## Which of the crystals that contain tantalum has the wanted volume per atom

The task is to find, among 11 crystals that contain tantalum, one whose volume per atom is 22.9 Å³ within 0.3 Å³. The volume per atom comes from PBE+D3(BJ) calculations in GPAW, run for one candidate at a time.

Every candidate has a known mean atomic mass, shown in the following table.

| candidate | structure | mean atomic mass (u) |
|---|---|---|
| TaV2AsS6 | Cm | 55.0 |
| TaS2 | R3m | 81.7 |
| TaBiSe2O2 | P3m1 | 96.6 |
| TaMoSe3S | P3m1 | 91.0 |
| ZrHfTaSe6 | Cm | 102.7 |
| TaNbH2S6 | R3 | 46.8 |
| TaW3S8 | Pmm2 | 82.4 |
| TaMo2SnS8 | P-6m2 | 62.3 |
| TaNbTe2Se2 | P-6m2 | 114.5 |
| TaPC2 | P6_3mc | 59.0 |
| TaMoS4 | P-6m2 | 67.5 |

Earlier results for crystals that contain tantalum show that those with a higher mean atomic mass mostly have a larger volume per atom. That guides the choice of the next candidate.

1. First up is TaS2. Its volume per atom comes out at 18.7 Å³.
2. Since the value falls short, a candidate with a higher mean atomic mass comes next. That is TaNbTe2Se2 (114.5 u), which gives 23.2 Å³.

The value is acceptably close to 22.9 Å³, which makes this crystal the answer.